At what pressure does the band gap of ZrTiGe2O6 (P4/mmm) reach 1.115 eV within 0.009 eV? Runs with PBEsol in VASP settle this. Calculations are available only at 0, 2, 4, 6 and 8 GPa, so the answer must be chosen from these settings.

In the first run, at 8 GPa, the value obtained is 1.247 eV.

The value from the first run, made at a limiting setting, exceeds the target. The search therefore continues on the only side left, where 4 GPa gives 1.162 eV.

The last two points, joined by a straight line, meet the target at roughly 1.8 GPa. The closest available setting is 2 GPa, with a result of 1.117 eV.

With this result inside the tolerance, the search stops.